Using r2SCAN in the unnamed code, the density of states near the Fermi level is calculated candidate by candidate until one of the 9 films that contain nickel comes within 0.1 states/eV per atom of 0.7 states/eV per atom.

Each candidate's mean nearest-neighbour distance comes from earlier calculations and is shown in the following table.

```
candidate	crystal structure	film	mean nearest-neighbour distance (Å)
HfCoNiSi2(100)	I-4m2	3.7 Å	2.23
YNi2B2C(100)	I4/mmm	5.3 Å	1.82
CoNi2RuSi4(010)	–	12 Å, Ru at the surface	2.26
NiPtSiGe(010)	P2_1/m	7.2 Å	2.31
La2InNi2(100)	P4/mbm	11.3 Å	2.68
Y2Ni2Ge(100)	–	8 Å, Ni at the surface	2.55
ThNi2P2(100)	P4/nmm	4.1 Å	2.35
Ta10Ni2Si3(101)	–	10 Å, Ni at the surface	2.55
Al5Ni2Cu3(010)	Cm	4.0 Å	2.41
```

Earlier results for films that contain nickel show that those with a larger mean nearest-neighbour distance mostly have a higher density of states near the Fermi level. This guides the choice of candidates.

Starting with NiPtSiGe(010), the calculation gives 0.5 states/eV per atom. With the result too low, Y2Ni2Ge(100) follows, having a larger mean nearest-neighbour distance of 2.55 Å. It gives 0.7 states/eV per atom. That makes it the crystal sought, and the search stops after two runs.